The aim is to find, among 11 sheets that contain tin, a crystal whose minimum direct gap is 1.57 eV to within 0.05 eV. Candidates were calculated one after another using PBE+D3(BJ) in GPAW 26.7.0.

Earlier calculations provide the mean nearest-neighbour distance for every candidate, as given in the following table.

\begin{tabular}{lrr}
\hline
candidate & form & mean nearest-neighbour distance (Å) \\
\hline
HfSn2Se5S & single layer & 2.663 \\
SiSn3S8 & single layer & 2.443 \\
GeSnBi4Te8 & single layer & 3.017 \\
ZrTi2SnS8 & 2 layers & 2.452 \\
HfSn3Se8 & 2 layers & 2.705 \\
HfSnS4 & single layer & 2.554 \\
ZrSnN2Cl2 & 2 layers & 2.312 \\
SnSe2 & single layer & 2.724 \\
GeSnSe2S2 & 3 layers & 2.524 \\
GeSn3Se4S4 & 2 layers & 2.562 \\
PtSnSeS3 & single layer & 2.447 \\
\hline
\end{tabular}

Within sheets that contain tin, the mean nearest-neighbour distance and the minimum direct gap have mostly moved in opposite directions in earlier results, those with a larger mean nearest-neighbour distance having a smaller minimum direct gap. The next candidate is chosen accordingly. The first candidate is HfSn3Se8, whose minimum direct gap comes out as 0.35 eV. The value lies below the target. ZrSnN2Cl2, whose mean nearest-neighbour distance is smaller at 2.312 Å, is therefore calculated next and gives 1.61 eV. The result falls within the tolerance, so this crystal is the one that was looked for, and the search ends after two runs.